# Looking through single layers that contain selenium for a given ionisation energy

Let's find which of 12 single layers that contain selenium reaches an ionisation energy of 5.77 eV, within 0.03 eV. The ionisation energy of each candidate comes from WC in Quantum ESPRESSO, one at a time. Before these calculations, the crystal structures had already been relaxed with PBE. From earlier calculations, we already know the band gap of each candidate:

\begin{tabular}{lr}
\hline
candidate & band gap (eV) \\
\hline
Sc4Te3Se3 & 0.66 \\
As2Se2S & 1.85 \\
ScBiSb2Te4Se2 & 0.87 \\
Bi3SbTe3Se3 & 0.45 \\
SbAsTe2Se & 0.66 \\
As2Se3 & 1.74 \\
Bi3AsTe3Se3 & 0.58 \\
Sc4Se3S3 & 1.49 \\
BiSbTe2Se & 0.67 \\
PtSe2 & 1.36 \\
MoSe2 & 1.46 \\
As4SeS5 & 2.14 \\
\hline
\end{tabular}

The choice is guided by earlier results for single layers that contain selenium, in which a larger band gap mostly came with a higher ionisation energy.

For the first run we take Sc4Te3Se3 and get 5.53 eV.

Since that's too low, we look for a larger band gap. For ScBiSb2Te4Se2 the band gap is 0.87 eV, and the result is 5.30 eV.

Against what the rule of thumb suggests, ScBiSb2Te4Se2 takes us further from the target, which shows the band gap isn't the whole story. We're under the target, so the next candidate should have a larger band gap. Sc4Se3S3 has 1.49 eV, and it comes out at 6.50 eV.

The value is above the target, so we move to PtSe2, with its smaller band gap of 1.36 eV. It gives 5.78 eV.

That's close enough to 5.77 eV: PtSe2 comes out at 5.78 eV, and we needed four runs.